The question is which of 10 crystals that contain aluminium has a width of the top valence band of 2.91 eV, within 0.09 eV. I calculated the width of the top valence band one candidate at a time with r2SCAN in the unnamed code. I collected the volume per atom of the candidates from earlier calculations in this table:

```
candidate         structure  volume per atom (Å³)
GaAlAs2                 R3m                 22.81
Al2O3              corundum                  8.49
LaAlO3     cubic perovskite                 10.86
LiAlH4               I4_1/a                  8.92
CaAlSiH                P3m1                 17.44
LaAlO3                 R-3c                 10.90
AlP             zinc blende                 20.56
AlSb            zinc blende                 29.46
AlAs            zinc blende                 22.86
AlN             zinc blende                 10.43
```

I chose the next candidate using a trend from earlier results: for crystals that contain aluminium, a larger volume per atom mostly means a larger width of the top valence band. For LaAlO3 (R-3c), my first candidate, the width of the top valence band is 0.53 eV. To bring the value up, AlAs is chosen for its larger volume per atom (22.86 Å³). Result: 2.85 eV. This crystal is the one I was searching for.